For Cd3Ni4Ge3 (P2/m), the pressure giving a lattice parameter b of 3.991 Å within 0.008 Å is located with PBEsol calculations in GPAW. Runs exist for 0, 5, 10, 15 and 20 GPa and for no other setting.

We start at 0 GPa, which gives 4.037 Å. The result is too high. It is known that pressure usually shortens the lattice parameters, which points to 10 GPa. The run at 10 GPa gives 3.949 Å.

From a straight line through the last two results, the target lies at about 5.2 GPa. We run at 5 GPa, the nearest setting available, and obtain 3.990 Å. This lies within tolerance, so the search stops after three runs.

The following table collects all runs from the preceding description, in the order in which they were made.

| pressure (GPa) | b (Å) |
|---|---|
| 0 | 4.037 |
| 10 | 3.949 |
| 5 | 3.990 |